Among 9 crystals that contain indium, we want one whose volume per atom comes to 22.141 Å³, within 0.400 Å³. Calculations run one candidate at a time with PBEsol in VASP. We already have the mean atomic mass for all candidates, as listed below.

| candidate | structure | mean atomic mass (u) |
|---|---|---|
| InAgAuSn | Pmm2 | 134.59 |
| Sr2TaInO6 | C2/m | 56.70 |
| AlInAsN | R3m | 57.68 |
| In4Au4SnSb3 | Amm2 | 144.26 |
| Ga3InAsP3 | Cm | 61.48 |
| Al4GaInP6 | P3m1 | 39.86 |
| InAuPd | half-Heusler | 139.40 |
| Mg2InTlI8 | Cmmm | 115.25 |
| Al2GaInO6 | R3 | 33.45 |

Past results for crystals that contain indium point the way: a higher mean atomic mass has mostly come with a larger volume per atom, and the choice follows from that.

To start, we calculate Mg2InTlI8 and get 38.202 Å³.

The value lies above the target, and Al2GaInO6, whose mean atomic mass of 33.45 u is lower, is tried next. The result is 9.813 Å³.

A linear estimate based on the last two results gives a mean atomic mass of roughly 68.97 u. Among those left, Ga3InAsP3 is closest at 61.48 u. Its result is 21.941 Å³.

This crystal meets the requirement, which finishes the search after three runs.